The task is to find the biaxial strain in the (110) plane at which SrTiO3 (I4/mcm) has a mean nearest-neighbour distance of 2.0893 Å, to within 0.0009 Å. The calculations use PBEsol in Quantum ESPRESSO. The choice of settings is limited to -0.75, 0, +0.75 and +1.5 %.

A first run at 0 % returns 2.0848 Å.

So far the result is too low. We know that stretching a crystal usually moves its atoms apart. This points to +1.5 % as the next setting, which gives 2.0928 Å.

A straight line through the last two points hits the target at about +0.84 %. At +0.75 %, the closest available, we obtain 2.0887 Å.

The value is close enough to the target, so the search ends after three runs.